Finding the strain along [010] under uniaxial stress at which HfTi3Si4 (Pmmm) attains a chosen mean nearest-neighbour distance

This section concerns the strain along [010] under uniaxial stress needed for the mean nearest-neighbour distance of HfTi3Si4 (Pmmm) to reach 2.6185 Å, within a tolerance of 0.0020 Å. I ran PBEsol calculations in VASP 6.6.1 at successive settings. Calculations can be carried out only at the following settings: -1, 0, +1 and +2 %.

The initial calculation at 0 % resulted in 2.6295 Å. The result is too high, but one point cannot show the direction of change, so I added a run at +2 %. This gave 2.6135 Å. From a linear estimate through the last two points, the target should lie at roughly +1.4 %. I chose +1 % as the nearest available setting, which gave 2.6214 Å. Neither +1 % nor +2 % brought the result within the tolerance, although these adjacent settings bracket the target of 2.6185 Å. The best of the two is +1 %, at 2.6214 Å. By linear interpolation, the target would be met at approximately +1.4 %.